Finding the pressure at which HfTiPb2O6 (P4/mmm) reaches a wanted volume per atom

This search targets a volume per atom of 13.36 Å³ (within 0.03 Å³) for HfTiPb2O6 (P4/mmm), varying the pressure. All runs use PBE in VASP. Runs can be performed at 0, 2, 4 and 8 GPa, but not at any intermediate setting.

We start at 4 GPa, which gives 13.15 Å³.
The result so far is too low. Since pressure lowers the volume per atom, we move to 0 GPa, which gives 13.46 Å³.
A straight line through the last two runs reaches the target at about 1.3 GPa. The nearest available setting, 2 GPa, gives 13.30 Å³.
The search ends without a match. Results for 0 GPa and 2 GPa, two adjacent settings, enclose 13.36 Å³ but both miss the tolerance. We report 2 GPa, at 13.30 Å³, as the closest, and estimate from a straight line that the target would be reached at about 1.3 GPa.